For TiO2 (I4_1/amd), the strain along [001] under uniaxial stress is varied until the transverse strain is 0.29 % within 0.06 %. All runs use PET-OMAD-S in UPET 0.3.1. No settings other than -2, -1, +1 and +2 % are available for runs.

The search starts at +1 %, with a result of -0.29 %.

The current value is too low. It is known that a crystal that is stretched in one direction usually shrinks across it. The next setting is therefore -2 %, giving 0.59 %.

By a straight line through the last two runs, the target lies near -1.0 %. At -1 %, the nearest available setting, the result is 0.30 %.

This is within the tolerance. The search is complete after three runs.